The question is which of 10 crystals of space group R-3m has a bulk modulus of 249 GPa, within 10 GPa. We calculate the bulk modulus one candidate at a time with PET-OMat-S in UPET 0.3.1. For each candidate, the mean nearest-neighbour distance from earlier calculations is listed below.

```
candidate   mean nearest-neighbour distance (Å)
Nb6MoN7                                  2.2013
MnIn2FeCu4                               2.6439
GeB4                                     1.8659
Zr3TaN4                                  2.2598
K5AuSb2                                  3.2660
NaHgBr2                                  3.0728
HfSi5N8                                  1.8527
CoNi2Pt                                  2.5018
Y2BiSb                                   3.1230
TaCu                                     2.8016
```

Among crystals of space group R-3m, those with a larger mean nearest-neighbour distance mostly have a lower bulk modulus, judging by earlier results. That shapes which candidate we try.

Our first run is on Nb6MoN7, which gives 266 GPa. Since the value is too high, we try CoNi2Pt, which has a larger mean nearest-neighbour distance of 2.5018 Å. Result: 211 GPa. A linear estimate from the last two points lands at about 2.2942 Å for mean nearest-neighbour distance. The closest remaining candidate is Zr3TaN4 (2.2598 Å), which gives 258 GPa. The search is done, since this crystal is the match. Total: three runs.